At which pressure does the elastic constant C12 of NiSi2 (fluorite) reach 192.37 GPa, within 4.00 GPa? We answer this with PBEsol calculations in Quantum ESPRESSO 7.5. The choice is limited to 0, 4, 8, 12 and 16 GPa, the only settings at which runs can be made.

At 0 GPa, the first result is 139.26 GPa.

The first result, taken at an end of the range, was too low. That leaves settings on one side only, so we go on with 8 GPa, which yields 174.66 GPa.

Draw a straight line through the last two results: it hits the target near 12.0 GPa. The nearest setting we can use is 12 GPa, and it gives 192.50 GPa.

That is close enough to the target of 192.37 GPa, and we are done after three runs.